For Ca2ZnN2 (I4/mmm), we want to find the share of Ca replaced by Sr at which the volume per atom comes to 15.1 Å³, within 0.1 Å³. We answer this with calculations using LDA in GPAW 26.7.0. It helps to know from the start that runs are possible only at 0, 25, 50, 75 and 100 % and at no setting in between.

To start, we run the calculation at 25 %. It gives 15.9 Å³. We are too high so far. A single run does not show which way to go, so a second run at 50 % is needed. It gives 16.6 Å³. Moving that way took us further from the target. We therefore go to the other side, to 0 %. The result is 15.1 Å³. We have reached 15.1 Å³ within the tolerance, and the search ends here.

The following table gathers the runs we have just walked through, from first to last.

```json
[
  {"share replaced (%)": 25, "volume per atom (Å³)": 15.9},
  {"share replaced (%)": 50, "volume per atom (Å³)": 16.6},
  {"share replaced (%)": 0, "volume per atom (Å³)": 15.1}
]
```